## Searching crystals of space group P6_3mc for a chosen Debye temperature

Among 10 crystals of space group P6_3mc, we looked for a crystal whose Debye temperature came to 317 K, to within 7 K, running SevenNet-0 in SevenNet for one candidate at a time.

This was the mean atomic mass we already knew for each candidate:

<table>
<tr><th>candidate</th><th>mean atomic mass (u)</th></tr>
<tr><td>CaGaAsO</td><td>50.18</td></tr>
<tr><td>WSiC2</td><td>58.99</td></tr>
<tr><td>HfSiC2</td><td>57.65</td></tr>
<tr><td>VMnFe4</td><td>54.88</td></tr>
<tr><td>MgAuSn</td><td>113.33</td></tr>
<tr><td>CaInAsO</td><td>61.45</td></tr>
<tr><td>NbSiC2</td><td>36.25</td></tr>
<tr><td>ScNbInC</td><td>66.17</td></tr>
<tr><td>CaAlAsO</td><td>39.50</td></tr>
<tr><td>NbMnFe4</td><td>61.87</td></tr>
</table>

Earlier work on crystals of space group P6_3mc had shown that a higher mean atomic mass mostly meant a lower Debye temperature, so we chose accordingly. The first candidate was WSiC2, and its Debye temperature came out as 376 K. The value was too high. Next came ScNbInC, a crystal with a higher mean atomic mass (66.17 u), and it gave 321 K. That result met the target, and we were done after two runs.